The aim was to find the strain along [110] under uniaxial stress at which the volume per atom of SiO2 (rutile) came to 7.79 Å³, within 0.01 Å³. The runs used PBEsol in VASP. Only a fixed set of settings was available for the simulations: -3.6, -2.4, -1.2 and 0 %.

The initial run was made at 0 % and gave 7.87 Å³.

The value so far was too high. Since stretching a crystal usually gives it more volume, the next run used -2.4 %, which gave 7.72 Å³.

Fitting a straight line to the last two runs gave an estimate of about -1.3 %. The closest available setting was -1.2 %, and it yielded 7.79 Å³.

That settled it. The result lay within the tolerance, and three runs had been enough.

The following table gathers the runs described so far, from first to last.

```
strain (%)  volume per atom (Å³)
0                           7.87
-2.4                        7.72
-1.2                        7.79
```